**Selection by band gap among crystals that contain aluminium**

r2SCAN calculations in the unnamed code are used to identify, among 11 crystals that contain aluminium, a crystal whose band gap equals 2.7 eV within 0.1 eV. One candidate is calculated at a time. For each candidate, the formation energy obtained in earlier calculations is summarised in the table below.

| candidate | formation energy (eV/atom) |
|---|---|
| ScAl2Cu3O6 (C2/m) | -2.3578 |
| Al4Ga2Sb3AsP2 (P1) | -0.4124 |
| ScAlGa (Imma) | -0.5795 |
| AlGa4BN6 (P3m1) | -0.7249 |
| AlGaAg2Se4 (I-4) | -0.6408 |
| Ti3CrAlN5 (Cm) | -1.5593 |
| Al2CuRh3 (P4/mmm) | -0.7866 |
| AlGa3P4 (P-43m) | -0.5788 |
| AlInP2 (R-3m) | -0.2208 |
| Sr3Al2O6 (I4/mmm) | -3.1730 |
| YAl2BiO6 (I-42m) | -2.9090 |

Earlier results for crystals that contain aluminium show that a higher formation energy mostly goes with a smaller band gap, and this trend is used to guide the choice of candidates.

The search begins with AlGaAg2Se4, for which a band gap of 1.3 eV is calculated. As the result is too low, Ti3CrAlN5 is calculated next, its formation energy of -1.5593 eV/atom being lower. It yields 0.0 eV. For Ti3CrAlN5, the deviation from the target increases rather than decreases, which shows that the formation energy is not all that matters. The search proceeds. A lower formation energy is sought next because the value is too low, and Sr3Al2O6, with a formation energy of -3.1730 eV/atom, gives 2.6 eV. The target of 2.7 eV is thus met by this crystal, and no further candidates were examined.